Locating the share of Si replaced by Sn at which Si (diamond) reaches a target density

Target: a density of 5.63 g/cm³ for Si (diamond), within 0.08 g/cm³. Variable: share of Si replaced by Sn. Method: PBEsol in SIESTA 5.4.2. Runs are available only at 0, 37.5, 62.5, 87.5 and 100 %.

The first run, at 37.5 %, gives 4.06 g/cm³. The result falls short of the target, but one point does not fix the direction. Second run at 87.5 %: 5.37 g/cm³.

From a straight line through the two latest results, the target is expected near 97 %. At 100 %, the nearest setting available, the result is 5.57 g/cm³. This meets the target of 5.63 g/cm³ within tolerance, so no further runs are needed.